Matching a set Young's modulus within crystals that contain bromine

Question: which of 9 crystals that contain bromine has a Young's modulus of 24.0 GPa, within 0.7 GPa? We calculate the Young's modulus with PBEsol in VASP, one candidate at a time.

The table lists the mean nearest-neighbour distance of every candidate, taken from earlier calculations.

| candidate | mean nearest-neighbour distance (Å) |
|---|---|
| Cu4BrCl3 (P-43m) | 2.31 |
| KTiPBr2 (P-6m2) | 2.62 |
| K2BrClO6 (R3m) | 1.84 |
| Cs2IBr (Heusler) | 3.81 |
| Li4H8Br3ClO4 (Pm) | 1.45 |
| Cs3I2Br (I4/mmm) | 3.69 |
| K4BrCl3 (Pm-3m) | 3.17 |
| Cs2InAgBr2Cl4 (I4/mmm) | 2.81 |
| CuBr (wurtzite) | 2.41 |

For crystals that contain bromine, earlier results point one way: a larger mean nearest-neighbour distance mostly comes with a lower Young's modulus. The choice of candidate follows this. The first run, for Li4H8Br3ClO4, gives 40.2 GPa. The result is above the target, so we move to a larger mean nearest-neighbour distance. Cs2InAgBr2Cl4 has 2.81 Å and gives 30.9 GPa. Since that is too high, we pick a crystal with a larger mean nearest-neighbour distance, namely K4BrCl3 at 3.17 Å. It gives 23.9 GPa. That matches the target of 24.0 GPa, so this crystal is the one, found after three runs.